## Solving for strain along [100] under uniaxial stress: the mean nearest-neighbour distance of Co3NiSi8 (Cmmm)

We look for the strain along [100] under uniaxial stress that brings the mean nearest-neighbour distance of Co3NiSi8 (Cmmm) to 2.3203 Å within 0.0005 Å, using PBE in VASP. The set of possible settings consists of -1, 0, +1 and +2 % and nothing in between.

At -1 %, the first calculation yields 2.3099 Å. We know that stretching a crystal usually moves its atoms apart. With the current value too low, this points to +1 %, which yields 2.3183 Å.

The value approaches the target without reaching it, so we run at +2 %. The result is 2.3201 Å. We accept this result, since it falls within the tolerance around the target 2.3203 Å. The search ends after three runs.